Calculations with PBE in VASP 6.6.1 are used to determine the strain along [100] under uniaxial stress at which the mean nearest-neighbour distance of Al2Ru (I4/mmm) equals 2.618 Å, within 0.001 Å. Calculations are available only at the following settings: -1, 0, +1 and +2 %.

Starting at 0 %, the calculation returns 2.605 Å. It is known that stretching a crystal usually moves its atoms apart. As the value was too low, the search moved to +1 %, and the result was 2.611 Å.

A straight line through the last two runs reaches the target at about +2.2 %. The nearest available setting is +2 %, which gives 2.617 Å. This is within the tolerance, and the search was stopped after three runs.